Our aim is a mean nearest-neighbour distance of 2.549 Å for SnS2 (Fd-3m), within 0.001 Å, by choosing the pressure. We find the right setting through PBEsol calculations done with Quantum ESPRESSO. For this question, results are available only for 0, 1, 2 and 3 GPa.

The first run, at 0 GPa, gives 2.572 Å. The result is too high. Physics helps with the next choice here: pressure usually brings the atoms closer together. Following this, we move to 1 GPa, which gives 2.563 Å. By a linear estimate through the last two runs, the target lies near 2.6 GPa. The run at 3 GPa, the nearest available setting, gives 2.549 Å. This is within the tolerance, so the search ends here.